**Screening crystals that contain tungsten by Young's modulus**

Using the unnamed code with rVV10, the Young's modulus is calculated for one candidate at a time, to find which of 10 crystals that contain tungsten has a value of 71 GPa, within 1 GPa.

From previous calculations, the formation energy is known for all of the candidates. These values are collected in the table.

```
candidate,formation energy (eV/atom)
WMoTe4 (Pmmn),-0.077
WTe2 (P6_3/mmc),0.027
W4Te5Se3 (Cm),-0.139
WSe2 (R3m),-0.459
WSnTeS3 (P2_1/m),-0.319
NbWS4 (P-6m2),-1.018
WSe2 (P6_3/mmc),-0.460
TaWS4 (P-3m1),-1.011
TaWS4 (P-6m2),-1.012
W3MoSe8 (P-6m2),-0.493
```

Among crystals that contain tungsten, the Young's modulus has mostly been found to decrease as the formation energy becomes higher in earlier results, so this helped decide which candidate to try next.

NbWS4 is calculated first, with a result of 78 GPa. The value is too high. The next choice is therefore TaWS4 (P-3m1), which has a higher formation energy of -1.011 eV/atom, and its result is 79 GPa. Against the rule of thumb, TaWS4 (P-3m1) gives a value further from the target. So the formation energy is only a rough guide, and more candidates are tried. Since the result is above the target, a crystal with a higher formation energy is chosen next. This is W3MoSe8, whose formation energy is -0.493 eV/atom, and it gives 82 GPa. With W3MoSe8, the value moved away from the target instead of closer, which shows that the formation energy does not decide everything. The search therefore continues. Since the result is above the target, a crystal with a higher formation energy is chosen next. This is W4Te5Se3, whose formation energy is -0.139 eV/atom, and it gives 71 GPa. The result is within the tolerance, which means this crystal is the answer, found after four runs.